To find the pressure at which MgO (P6_3/mmc) attains a mean nearest-neighbour distance of 2.004 Å, within 0.003 Å, we performed a series of rigid-ion Morse calculations with LAMMPS. Since runs are possible only at 0, 4, 8, 12 and 16 GPa, the answer is restricted to these values.

The first calculation, at 0 GPa, gives 2.025 Å. It is known that pressure usually brings the atoms closer together. As the current result was too high, this pointed to 4 GPa as the next setting, and the run there gave 2.005 Å. This is close enough to the target of 2.004 Å to fall within the tolerance, which ended the search.